Using SIESTA with LDA, I searched for the biaxial strain in the (110) plane at which the volume per atom of Na2Se (antifluorite) comes to 24.750 Å³, within 0.060 Å³. The runs are limited to the following settings: -2, -1, 0, +1 and +2 %.

First run at +1 %: 25.036 Å³. Stretching a crystal usually gives it more volume. Given that the value is too high, -1 % is the sensible next setting, and it gives 24.392 Å³.

Drawing a straight line through the last two results puts the target near +0.1 %. I ran the nearest setting, 0 %, and got 24.710 Å³. Close enough to the target of 24.750 Å³. Done after three runs.